Matching a target effective hole mass within crystals that contain sulfur

Which of 16 crystals that contain sulfur has an effective hole mass of 0.307 mₑ, within 0.020 mₑ? Effective hole mass is calculated one candidate at a time with PBE in GPAW. Relaxation of the structures was done earlier, with PBEsol.

Each candidate already has a calculated minimum direct gap, listed below.

```
candidate   structure  minimum direct gap (eV)
ZnCdSeS          Pmm2                     1.02
Ge3PbS4            Cm                     1.11
HgPb3SeS3          Pm                     1.18
Zn4SeS3          P3m1                     1.67
ZnCd3Se2S2       Cmm2                     0.97
Ga3In5S8           C2                     1.00
CaCS3            R-3c                     1.65
ZrS2           P2_1/c                     0.92
MgS         rock salt                     3.77
KAg2PS4         I-42m                     1.83
Cd3SeS2          P31m                     0.95
SiSnS4            I-4                     2.27
MgCdHgS3         P3m1                     0.79
InCd2AgS4      Pmn2_1                     0.80
Mg4TeSe2S        P3m1                     1.68
Pb3SeS2          P31m                     1.17
```

Earlier results for crystals that contain sulfur show that those with a larger minimum direct gap mostly have a larger effective hole mass. This guides the choice. Run 1 is KAg2PS4, with effective hole mass at 0.725 mₑ. This is too high, so a crystal with a smaller minimum direct gap is taken next: MgCdHgS3, whose minimum direct gap is 0.79 eV. It gives 0.279 mₑ. By a straight line through the last two points, the target lies near 0.86 eV in minimum direct gap. InCd2AgS4 (0.80 eV) is nearest and gives 0.318 mₑ. That meets the target. The search ends with this crystal after three runs.